At which biaxial strain in the (001) plane does the band gap of ZnS (zinc blende) reach 3.218 eV, within 0.010 eV? We answer this with HSE06@PBE calculations in GPAW. Structures were taken from an earlier relaxation with PBEsol. The available settings are -1, 0, +1 and +2 %. No other settings can be run.

First run: 0 %, giving 3.401 eV.

This lies above the target. A second setting, +1 %, is tried to find the direction. The result is 3.306 eV.

A linear estimate from the last two runs puts the target near +1.9 %. We run at +2 %, the closest setting, and get 3.217 eV.

The result meets the target of 3.218 eV within the tolerance. The search ends after three runs.

All runs described above are listed here in order.

| strain (%) | band gap (eV) |
|---|---|
| 0 | 3.401 |
| 1 | 3.306 |
| 2 | 3.217 |